Among 12 crystals of space group P4/mmm that contain selenium, we look for one with a density of states near the Fermi level of 0.38 states/eV per atom, to within 0.01 states/eV per atom. Candidates are calculated one after another with PBEsol in SIESTA. From earlier calculations, the candidates have the following volumes per atom:

| candidate | volume per atom (Å³) |
|---|---|
| Cd2SeS | 21.14 |
| Cd2Hg2SeO3 | 16.23 |
| KCu4Se3 | 18.94 |
| ZnHg3Te3Se | 25.30 |
| MgHg3Te3Se | 25.95 |
| HgPbSeS | 24.41 |
| Hg3PbTe3Se | 27.62 |
| CaCuSe2 | 22.61 |
| CdSnSe2 | 24.46 |
| GaInSe2 | 23.23 |
| CdPbSeS | 24.36 |
| NaSc2AgTe2Se2 | 23.13 |

For crystals of space group P4/mmm that contain selenium, earlier results link volume per atom and density of states near the Fermi level: where the volume per atom is larger, the density of states near the Fermi level is mostly higher. This trend guides the choice.

1. For the first candidate, Cd2Hg2SeO3, the result is 0.12 states/eV per atom.
2. The result is too low. With a larger volume per atom of 22.61 Å³, CaCuSe2 is next and gives 0.39 states/eV per atom.

The match is within the tolerance, so the search over crystals is complete.